At what biaxial strain in the (0001) plane does the volume per atom of Si3N4 (P6_3/m) reach 10.787 Å³ within 0.020 Å³? Runs with PET-OMat-S in UPET 0.3.1 settle this. Calculations are available only at -1, -0.5, 0, +0.5 and +1 %, so the answer must be chosen from these settings.

Starting at 0 % gives 10.616 Å³. Because stretching a crystal usually gives it more volume, a value that is too low calls for a move to +1 %. That setting gives 10.787 Å³. This meets the target of 10.787 Å³ within the tolerance, and no further runs are needed.